Calculations with PBE+D3(BJ) in VASP are used to find the strain along [1-100] under uniaxial stress at which the maximum zone-centre phonon frequency without LO shift of TiS2 (CdI2 type) is 372.99 cm⁻¹, within 0.90 cm⁻¹. Within the present scheme, calculations are possible exclusively at -2.4, -1.2, 0, +1.2 and +2.4 %.

The search begins at +1.2 %, where the value is 378.06 cm⁻¹. This is too high, and a single run does not show in which direction to move. A second run is therefore made at +2.4 %, giving 373.39 cm⁻¹. The target, 372.99 cm⁻¹, is thus reached within the tolerance after two runs.